### Selecting from crystals of three elements by maximum zone-centre phonon frequency without LO shift

The task was to identify, among 13 crystals of three elements, a crystal with a maximum zone-centre phonon frequency without LO shift of 280.3 cm⁻¹ ± 20.0 cm⁻¹. I calculated candidates one by one using PET-OMat-S in UPET. Earlier calculations provide the volume per atom for all candidates. I list them here.

```
candidate              volume per atom (Å³)
TaSiGe2 (P3m1)                         22.8
Ga3P2N (P3m1)                          17.7
SrCuSb (half-Heusler)                  26.2
ZrNiGe2 (Pmn2_1)                       16.6
MgGa2S4 (Cccm)                         20.7
Nb3CrN4 (R-3m)                         10.4
ReTcO6 (P4/mmm)                        13.4
Ca2HgSb (Heusler)                      28.2
Al5In2N7 (I-4m2)                       12.0
LaTiPb4 (P6/mmm)                       29.0
BaZn2P2 (P-3m1)                        22.7
CoNi8Pt3 (Pmmm)                        12.1
DyZrHf2 (Pmm2)                         24.4
```

To choose among the candidates, I rely on earlier results for crystals of three elements, which show that those with a larger volume per atom mostly have a lower maximum zone-centre phonon frequency without LO shift. My first calculation was for Ga3P2N. It gave 548.7 cm⁻¹. The result is above the target. Next came DyZrHf2, with a larger volume per atom of 24.4 Å³, which gave 148.7 cm⁻¹. From a straight line through the last two results, the target lies at a volume per atom of about 22.2 Å³. The run for BaZn2P2, the nearest remaining candidate at 22.7 Å³, gave 284.5 cm⁻¹. With this result inside the tolerance, I have found the crystal, after three runs.